# CoWP (Pnma): finding the pressure that gives a wanted lattice parameter a

We looked for the pressure at which the lattice parameter a of CoWP (Pnma) comes to 5.719 Å, allowing a tolerance of 0.003 Å. Each run used PBE in VASP. Bear in mind that we can only look at 0, 3, 6 and 12 GPa, since those are the settings for which runs can be done here.

The search begins at 0 GPa, which gives 5.786 Å. The value so far is too high. Since pressure usually shortens the lattice parameters, the next setting to try is 6 GPa, which gives 5.750 Å. A straight line through the last two runs reaches the target at about 11.2 GPa. The nearest available setting is 12 GPa, which gives 5.718 Å. The search is finished: the result lies within the tolerance, reached in three runs.